At which pressure does the lattice parameter a of Ni3PdSi3Ge (Pm) come to 5.294 Å, within 0.007 Å? Calculations with PBE in CP2K 2026.2 are used to answer this. Only the settings 0, 4, 8, 12 and 16 GPa were available for the runs.

The search begins at 0 GPa, with a result of 5.368 Å. It is known that pressure usually shortens the lattice parameters. With the current value too high, this points to 4 GPa, and the result there is 5.333 Å. From a linear estimate through the last two runs, the target lies near 8.5 GPa, so the next run is at 8 GPa, the closest setting available. It gives 5.296 Å. This is within the tolerance, and the search ends after three runs.